Which biaxial strain in the (110) plane gives HfRu (CsCl type) a mean nearest-neighbour distance of 2.759 Å? We accept any result within 0.005 Å. To find out, we run PBEsol calculations in VASP. Only the following settings can be chosen for a run: -3, -2, -1 and 0 %.

Our starting point is 0 %. There the calculation gives 2.774 Å.

The current value is too high. Here the physics helps, since stretching a crystal usually moves its atoms apart. The next setting is therefore -2 %. It gives 2.719 Å.

A straight line through the two latest points crosses the target at roughly -0.5 %. So we go to -1 %, the nearest setting. This gives 2.747 Å.

We are left with two neighbouring settings, -1 % and 0 %. Their results enclose the target, 2.759 Å. Still, neither is close enough. The best we have is -1 %, which gives 2.747 Å. A linear estimate puts the target at about -0.6 %.

Every run we made so far appears in the table below. The runs are listed from first to last.

\begin{tabular}{lr}
\hline
strain (\%) & mean nearest-neighbour distance (Å) \\
\hline
0 & 2.774 \\
-2 & 2.719 \\
-1 & 2.747 \\
\hline
\end{tabular}